# Searching crystals of space group C2/m that contain oxygen for a target refractive index

In this example we had 11 crystals of space group C2/m that contain oxygen and wanted to find one with a refractive index of 2.055, within 0.010. We calculated the refractive index with r2SCAN in the unnamed code, one candidate at a time.

Earlier calculations had given us the band gap for each candidate. The table below lists them.

\begin{tabular}{lr}
\hline
candidate & band gap (eV) \\
\hline
Ga2O3 & 3.02 \\
Mg2TiGeO6 & 2.68 \\
TiSi3O8 & 2.21 \\
MgNb2O6 & 4.39 \\
Lu2O3 & 4.38 \\
Ba2Ag2O3 & 2.14 \\
LaY2Cu3O6 & 2.85 \\
Ca2LaTaO6 & 3.94 \\
Al2Ga2SiO8 & 4.44 \\
Y2ScAu3O6 & 2.76 \\
Y2InCu3O6 & 2.18 \\
\hline
\end{tabular}

Among crystals of space group C2/m that contain oxygen, a larger band gap had mostly gone together with a lower refractive index in earlier results. This pattern helped us decide which candidate to try.

Our first calculation was for Ca2LaTaO6, which gave 2.029.

This was too low, so next we chose a crystal with a smaller band gap: Ga2O3, whose band gap is 3.02 eV. It gave 1.942.

The calculation for Ga2O3 moved away from the target. This went against the rule of thumb, so the band gap did not tell the whole story. The search continued. Since the value was too low, the next candidate needed a smaller band gap. We took TiSi3O8 (2.21 eV), which gave 2.049.

The value lay within the tolerance, so this crystal was the one, and the search was complete after three runs.